Hf3Ni2Si3 (Cmcm): density against biaxial strain in the (100) plane

At which biaxial strain in the (100) plane does the density of Hf3Ni2Si3 (Cmcm) reach 10.055 g/cm³, to within 0.020 g/cm³? Calculations with PET-MAD-S 1.6 in UPET 0.3.1 answer this. The available settings are 0, +1.2, +2.4 and +3.6 %, and no others.

First run at 0 %: the result is 10.194 g/cm³. +1.2 % is tried next because the value so far is too high and stretching a crystal usually lowers its density. The result is 10.063 g/cm³. This lies close enough to the target of 10.055 g/cm³, and the search stops after two runs.